### Selecting from films that contain aluminium by ionisation energy

Task: among 9 films that contain aluminium, find one whose ionisation energy is 4.681 eV, within 0.080 eV. The ionisation energy comes from PBEsol calculations in VASP, done one at a time. The band gap of each candidate is known from earlier calculations:

| candidate | crystal structure | film | band gap (eV) |
|---|---|---|---|
| GaAlN2(010) | Cm | 4.7 Å | 1.65 |
| Al2In2S5O(100) | C2 | 13.6 Å | 0.94 |
| AlGaIn4N6(010) | Cm | 10.2 Å | 0.72 |
| AlIn4As3P2(100) | C2 | 18.7 Å | 0.92 |
| NbAlO4(010) | Pnc2 | 6.9 Å | 2.81 |
| AlGaO3(001) | C2/m | 5.6 Å | 2.12 |
| Al4SbAs2P(010) | Cm | 4.1 Å | 1.79 |
| Al4GaP5(11-20) | R3m | 7.7 Å | 1.25 |
| Al4BSb5(100) | Imm2 | 8.4 Å | 0.45 |

In films that contain aluminium, as earlier results show, the ionisation energy mostly rises with the band gap: a larger band gap goes with a higher ionisation energy. This guides the search. First comes AlIn4As3P2(100), with an ionisation energy of 4.446 eV. The result is below the target. A crystal with a larger band gap is next, Al4GaP5(11-20) at 1.25 eV, and it gives 5.691 eV. The last two results, on a straight line, point to a band gap of about 0.98 eV. Among those left, Al2In2S5O(100) is closest with 0.94 eV. Its result is 5.680 eV. The search ends without a match. Based on the results so far and the rule that guided the search, the wanted crystal should have a band gap between 0.92 eV and 0.94 eV. None of the untried candidates falls in that range. The closest result was that of AlIn4As3P2(100), at 4.446 eV.